Identification of a crystal with a specified maximum gap near the Fermi level among point defects in crystals that contain phosphorus

From a set of 13 point defects in crystals that contain phosphorus, a crystal with a maximum gap near the Fermi level of 0.89 eV, allowing a deviation of 0.05 eV, is to be found. Each candidate is calculated individually in tblite at the GFN1-xTB level.

Earlier calculations provide the distance to the site's neighbours for each candidate. These values are collected below.

| candidate | crystal structure | defect | mean distance to neighbours (Å) |
|---|---|---|---|
| B5As2P3 | Imm2 | 6.67% S | 1.9996 |
| B3P2N | Cmc2_1 | S-doped, cell of 48 atoms | 1.8880 |
| B6P5N | Cm | 6.67% S | 2.0303 |
| B2PN | Cm | O-doped, cell of 32 atoms | 1.8359 |
| B6PN5 | P31m | 16.7% C | 1.6226 |
| B4P3N | P-43m | Se-doped, cell of 32 atoms | 2.0368 |
| B6AsP5 | Cm | Si-doped, cell of 36 atoms | 1.9849 |
| GaB4P2N3 | R3m | Pb-doped, cell of 40 atoms | 2.1919 |
| GaB4P5 | Cm | Si-doped, cell of 30 atoms | 2.0210 |
| B3AsP2 | Pmm2 | Ge-doped, cell of 24 atoms | 2.3476 |
| B3As2P | Imm2 | Ge-doped, cell of 30 atoms | 2.0623 |
| B3PN2 | Cm | S-doped, cell of 36 atoms | 1.9195 |
| BP | R-3m | 6.25% Ge | 2.1199 |

The choice of candidates is guided by earlier results for point defects in crystals that contain phosphorus, in which a larger distance to the site's neighbours mostly goes with a smaller maximum gap near the Fermi level.

The search starts with Pb-doped GaB4P2N3, which gives 0.46 eV. A smaller distance to the site's neighbours is sought in the next candidate because the last result lies below the target. This leads to BP with 6.25% Ge, with 2.1199 Å, which gives 0.87 eV. With this result inside the tolerance, the crystal is identified as the one sought, after two runs.